# Target density for ZrNb2N3 (Immm) through adjustment of the biaxial strain in the (001) plane

Using r2SCAN in VASP, we look for the biaxial strain in the (001) plane at which the density of ZrNb2N3 (Immm) equals 7.701 g/cm³ to within 0.020 g/cm³. Only the settings -2, -1, 0, +1 and +2 % can be computed, and the search is restricted to these values.

The first run, at +1 %, gives 7.786 g/cm³. The result so far is too high, and stretching a crystal usually lowers its density. On that basis the search continues with +2 %, which returns 7.706 g/cm³. This meets the target of 7.701 g/cm³ within the tolerance, so no further runs are needed.